Using optB86b-vdW in VASP, we calculate the density of states near the Fermi level of 11 crystals that contain titanium one by one until a value of 1.05 states/eV per atom, within 0.03 states/eV per atom, is found. The geometries were taken from a preceding relaxation with PBEsol. Each candidate's mean atomic mass is available beforehand and is shown below.

\begin{tabular}{lrr}
\hline
candidate & structure & mean atomic mass (u) \\
\hline
HfTi2CN2 & Imm2 & 52.4 \\
TiZn3 & Cu3Au type & 61.0 \\
TiCdNi & P-62m & 73.0 \\
ZrHf2TiN4 & P2/m & 69.0 \\
TiAlRu2 & P4/mmm & 69.2 \\
HfTi3Si3Ge & Pm & 59.9 \\
ZrTiNbN3 & P3m1 & 45.7 \\
TiAgRu2 & P4/mmm & 89.5 \\
TiInRu2 & P4/mmm & 91.2 \\
TiTa2VC4 & C2/m & 63.6 \\
ZrTiSi2 & P2\_1/m & 48.8 \\
\hline
\end{tabular}

Among crystals that contain titanium, a higher mean atomic mass has mostly gone together with a higher density of states near the Fermi level in earlier results, and the choice of candidates is guided by this.

The search begins with ZrTiSi2. Its density of states near the Fermi level is 0.29 states/eV per atom. The value falls short of the target, so we turn to a higher mean atomic mass and calculate TiAgRu2 (89.5 u), which yields 1.16 states/eV per atom. Since the result is too high, the next candidate should have a lower mean atomic mass. We choose TiCdNi, with 73.0 u, and obtain 1.06 states/eV per atom. The search thus ends with this crystal, which meets the target within the tolerance.